For MnNi3 (Cu3Au type), we look for the biaxial strain in the (110) plane that brings the Fermi velocity to 2.069 ×10⁵ m/s, allowing a deviation of 0.004 ×10⁵ m/s, and we do so by running LDA calculations in Quantum ESPRESSO. We should keep in mind that runs are possible only at -1.6, -0.8, 0, +0.8 and +1.6 %.

At -1.6 %, the first calculation gives a value of 2.057 ×10⁵ m/s.

The first run was made at one end of the range of settings, and its value came out too low. Only settings on one side of it are left to try, so we turn next to -0.8 %, which gives 2.067 ×10⁵ m/s. This meets the target of 2.069 ×10⁵ m/s within the tolerance, which brings the search to an end.